# Finding the biaxial strain in the (0001) plane that gives KNbO3 (R3m) a target minimum direct gap

Target: a minimum direct gap of 3.39 eV for KNbO3 (R3m), within 0.01 eV. Setting varied: biaxial strain in the (0001) plane. Each run is calculated with WC in GPAW 26.7.0. A prior relaxation with PBE provided the crystal structures for these calculations. Only the settings -0.8, 0, +0.8 and +1.6 % are supported for runs.

The search starts at 0 %, where the result is 3.31 eV. The value is below the target, and the direction is not yet known. A second run is made at -0.8 %, giving 3.23 eV. From the last two runs, a linear estimate places the target at about +0.80 %. At +0.8 %, the nearest setting available, the result is 3.39 eV. That lies within the tolerance, which ends the search.